Calculations with UPET 0.3.1, using PET-OMat-S+D3(BJ), are performed candidate by candidate in order to find which of 13 point defects in crystals that contain oxygen has a change in volume per atom of 1.2 %, within 0.1 %. Previous calculations provide the distance to the site's neighbours for all of the candidates. These values are given below.

| candidate | crystal structure | defect | mean distance to neighbours (Å) |
|---|---|---|---|
| ZnSi2SnO7 | C2 | B-doped, cell of 33 atoms | 1.4823 |
| K2TaNbO6 | P4/mmm | Ru-doped, cell of 40 atoms | 1.9741 |
| Na3AgO | Pm-3m | Hg-doped, cell of 35 atoms | 3.3187 |
| NaLaO2 | R-3m | Hg-doped, cell of 28 atoms | 2.7746 |
| LaGaO3 | R-3c | Zn-doped, cell of 30 atoms | 2.0601 |
| ZrTiSn2O6 | R3m | In-doped, cell of 40 atoms | 2.0863 |
| Sc3InO6 | R3 | Hg-doped, cell of 40 atoms | 2.4360 |
| MgZn2O3 | Cmc2_1 | 16.7% N | 1.9970 |
| Mg2Sn3O8 | P6_3mc | Zn-doped, cell of 26 atoms | 2.0420 |
| Y2Si2O7 | P2_1/m | Ga-doped, cell of 44 atoms | 1.8419 |
| Mg2As2O7 | C2/m | 4.76% P | 2.2625 |
| ZnBe3O4 | I-42m | B-doped, +0.5% biaxial strain in the (001) plane, cell of 40 atoms | 1.5114 |
| BaSrTi2O6 | P4mm | 8.33% N | 1.9147 |

In earlier results for point defects in crystals that contain oxygen, the distances to the site's neighbours and changes in volume per atom have mostly risen together, a larger distance to the site's neighbours usually meaning a larger change in volume per atom. The selection follows this pattern.

1. First in line is Ru-doped K2TaNbO6, with a calculated change in volume per atom of −1.2 %.
2. As the result falls short of the target, the next candidate should have a larger distance to the site's neighbours. Hg-doped NaLaO2, with 2.7746 Å, yields 2.0 %.
3. On a linear estimate from the last two results, the target corresponds to a distance to the site's neighbours of roughly 2.5745 Å. The closest remaining candidate is Hg-doped Sc3InO6, at 2.4360 Å, which yields 1.2 %.

This is the crystal that was looked for, and no further candidates need be examined.